We search among 12 crystals of space group P-6m2 that contain arsenic for one with a shear modulus of 69.2 GPa within 3.0 GPa, computing one candidate after the other with PET-OMat-S in UPET.

We start from the volume per atom of the candidates, which earlier calculations provide and the following table shows.

| candidate | volume per atom (Å³) |
|---|---|
| Sr2AgAuAs2 | 25.5 |
| Rb6AsP | 43.7 |
| K6AsP | 37.4 |
| MgMn6AlGa2As3 | 14.3 |
| Rb4CuAsBr3 | 43.8 |
| Cs6AsP | 49.9 |
| KHfAsCl2 | 30.6 |
| MgMn6Al2GaAs3 | 14.4 |
| Cr2AsP | 15.0 |
| MgVAsP | 17.0 |
| TaMn6Al3As3 | 14.0 |
| Mn4Sb3As | 19.1 |

Among crystals of space group P-6m2 that contain arsenic, a larger volume per atom mostly goes with a lower shear modulus, according to earlier results. This guides our choice of candidates.

A first calculation for Mn4Sb3As yields 38.0 GPa. Since the value is too low, we choose TaMn6Al3As3, with a smaller volume per atom of 14.0 Å³, and obtain 92.5 GPa. A straight line through the last two results places the target at a volume per atom of about 16.2 Å³. Among the remaining candidates, MgVAsP comes nearest, with 17.0 Å³, and gives 38.7 GPa. Fitting a straight line to the last two results places the target at a volume per atom of about 15.3 Å³. Cr2AsP, at 15.0 Å³, is the closest of those left, and its result is 53.4 GPa. That is too low, so we take a crystal with a smaller volume per atom: MgMn6AlGa2As3, with 14.3 Å³. It gives 70.2 GPa. With this the target 69.2 GPa is reached, and this crystal is our answer. The search uses five runs.